This search goes through 10 crystals that contain antimony looking for a volume per atom of 17.9 Å³ (tolerance 0.5 Å³). Each candidate is calculated on its own, using r2SCAN+rVV10 in VASP.

Here is the mean atomic mass for every candidate, known before the search:

```
candidate	structure	mean atomic mass (u)
InSbH6	Amm2	30.33
SbAsSe4	P4/mmm	85.43
Al2SbP3	P-3m1	44.77
SbAsSe4	I4	85.43
InSb	I-4m2	118.29
InSb	rock salt	118.29
GaSb	zinc blende	95.74
TlSbO2	I4_1/amd	89.53
Ga2SbP3	P-6m2	59.02
SbAs	R3m	98.34
```

For crystals that contain antimony, past results show mean atomic mass and volume per atom mostly rising together: a higher mean atomic mass, a larger volume per atom. That steers the search. InSb (rock salt) goes first and gives 27.9 Å³. Since the value exceeds the target, the next candidate is Ga2SbP3, whose mean atomic mass is lower at 59.02 u. Its result is 18.4 Å³. That matches 17.9 Å³ within the tolerance, so this is our crystal.